Locating a target heat capacity at 300 K among crystals of space group Im-3m

Among 12 crystals of space group Im-3m, one with a heat capacity at 300 K of 22.4 J/(K·mol of atoms), within 0.1 J/(K·mol of atoms), is sought. The heat capacity at 300 K is calculated for one candidate after another with PBEsol in Quantum ESPRESSO.

For each candidate, the mean nearest-neighbour distance from earlier calculations is shown in the table.

```
candidate	mean nearest-neighbour distance (Å)
Mg3CdAg4	2.85
Y4CuIr3	2.94
Ti3Ru4Si	2.60
Mg4AuRh3	2.70
Sc4Cu3Ag	2.82
ScTi3Ru4	2.66
TaW7	2.74
TiRu4Si3	2.54
Ta7W	2.82
Al3Ru4Si	2.56
YSc3Ag4	2.98
Al4Rh3Ir	2.58
```

The choice is guided by earlier results for crystals of space group Im-3m, in which those with a larger mean nearest-neighbour distance mostly have a higher heat capacity at 300 K. The search starts with Sc4Cu3Ag, giving 24.9 J/(K·mol of atoms). The result exceeds the target, and a candidate with a smaller mean nearest-neighbour distance is therefore chosen, namely Al3Ru4Si (2.56 Å). It yields 22.8 J/(K·mol of atoms). Too high a value is obtained, so the search moves to a smaller mean nearest-neighbour distance. For TiRu4Si3, with 2.54 Å, the result is 22.4 J/(K·mol of atoms). The crystal sought is thus found after three runs.